### Finding the pressure that gives Si5SnPbC5 (P3m1) a chosen lattice parameter a

We ask at which pressure the lattice parameter a of Si5SnPbC5 (P3m1) reaches 3.0997 Å, within 0.0010 Å, and answer with rev-vdW-DF2 calculations in Quantum ESPRESSO 7.5. The answer has to come from a fixed set of settings, because runs are possible only at 0, 1, 2 and 4 GPa.

At 0 GPa, our first run yields 3.1226 Å.

The value so far is too high. Since pressure usually shortens the lattice parameters, we move to 1 GPa, which gives 3.1163 Å.

If we draw a straight line through the last two results, it hits the target near 3.6 GPa. At 4 GPa, the nearest setting, we obtain 3.0992 Å.

With this value inside the tolerance, the search is complete after three runs.